**The strain along [110] under uniaxial stress at which CuPd (CsCl type) reaches the wanted volume per atom**

Our aim was to tune the strain along [110] under uniaxial stress until the volume per atom of CuPd (CsCl type) came within 0.01 Å³ of 13.27 Å³. All runs were done in the unnamed code with r2SCAN. The runs were limited to -2, -1, 0, +1 and +2 %, so no other settings were available to us.

At +2 %, the result is 13.31 Å³. Our current value is too high. From physics we expect that stretching a crystal usually gives it more volume. Following that, we chose +1 %, and it gave 13.27 Å³. We stopped here, since this result is within the tolerance. In total the search took two runs.